Among 8 crystals that contain cadmium, one with a minimum direct gap of 2.074 eV, within 0.030 eV, is sought. Each candidate gets its own PBE0@PBE calculation in GPAW. Relaxation was done separately, with PBE, ahead of these calculations. Candidates with their known mean atomic mass:

\begin{tabular}{lrr}
\hline
candidate & structure & mean atomic mass (u) \\
\hline
Cd2PbSe2S & P-3m1 & 104 \\
MgZn2CdO4 & P-42m & 41 \\
Cd3Te2Se & P3m1 & 112 \\
Zn2CdO3 & Imm2 & 49 \\
ZnBeCd2Se4 & Pm & 77 \\
BeCd2SeS2 & P3m1 & 63 \\
ZnCd2S3 & I-4m2 & 64 \\
Mg2Cd3Te4Se & Cm & 98 \\
\hline
\end{tabular}

Earlier results for crystals that contain cadmium show that those with a higher mean atomic mass mostly have a smaller minimum direct gap. This guides the choice.

Starting with ZnBeCd2Se4: 2.520 eV. That is too high, so the next candidate should have a higher mean atomic mass: Cd2PbSe2S, with 104 u, which gives 2.071 eV. The search ends here, with this crystal as the answer.